At what biaxial strain in the (10-10) plane does the maximum zone-centre phonon frequency without LO shift of SiC (P3m1) reach 878 cm⁻¹, within 5 cm⁻¹? Calculations with PBEsol in Quantum ESPRESSO answer this. Each run must use one of the listed settings. These are -2.4, -1.2, 0, +1.2 and +2.4 %.

Run one is at 0 %. It yields 925 cm⁻¹. The result is too high. One run says nothing about direction. So -1.2 % is tried. The result is 949 cm⁻¹. Next comes a linear estimate. The last two runs point to about +2.4 %. At +2.4 %, the closest setting, the result is 875 cm⁻¹. This is within the tolerance. The search ends.